# A target ionisation energy among films that contain nitrogen

Which of the 11 films that contain nitrogen has an ionisation energy of 6.063 eV, within 0.100 eV? We calculate the ionisation energy of one candidate after another with HSE06@PBE in GPAW. Before these calculations, the structures were relaxed with PBEsol, which is not the method used for the values themselves.

Earlier calculations provide the band gap for each of the candidates, which we collect in the table below.

```
candidate          crystal structure                     film  band gap (eV)
Ga3AlN4(010)                      Cm                    6.3 Å           3.31
Ta3N5(010)                      Cmcm                   10.2 Å           2.59
GaN(10-10)                         –   8 Å, Ga at the surface           2.86
AlGa2N3(11-20)                  P3m1                    7.9 Å           3.01
YN(001)                    rock salt                   12.1 Å           1.30
Al2GaN3(010)                       –  14 Å, Al at the surface           3.61
Mg2Be4P3N(010)                    Cm                    3.5 Å           3.17
B10As2P3N5(11-20)                  –   7 Å, As at the surface           1.12
AlGa3In2N6(10-10)               P31m                    4.9 Å           1.85
Li2ZrN2(10-11)                 P-3m1                    7.5 Å           2.17
Sn3N4(0001)                   P6_3/m                    6.9 Å           0.80
```

Among films that contain nitrogen, a larger band gap has mostly gone together with a higher ionisation energy in earlier results. This trend, which we apply only within films that contain nitrogen, guides our choice.

1. Beginning with AlGa2N3(11-20), we find an ionisation energy of 6.516 eV.
2. Since the result is above the target, we turn to a crystal with a smaller band gap, namely Ta3N5(010) (2.59 eV). It gives 6.856 eV.
3. This goes against the rule of thumb, since Ta3N5(010) lands further from the target. Other things than the band gap matter too, and the search carries on. Since the result is above the target, we turn to a crystal with a smaller band gap, namely AlGa3In2N6(10-10) (1.85 eV). It gives 5.969 eV.

The search is finished after three runs, since AlGa3In2N6(10-10) gives 5.969 eV and so meets the target of 6.063 eV.